At which biaxial strain in the (001) plane does the density of Ga2SbAs (P-4m2) reach 5.17 g/cm³, within 0.01 g/cm³? This section answers the question with PET-OMat-S calculations in UPET. Keep in mind that the settings are fixed in advance. Only -0.5, 0, +0.5 and +1 % can be used.

The search begins with a run at 0 %, which gives 5.19 g/cm³. We know that stretching a crystal usually lowers its density. With the current value too high, this points to +0.5 % as the next setting, which gives 5.17 g/cm³. This meets the tolerance, and the search finishes.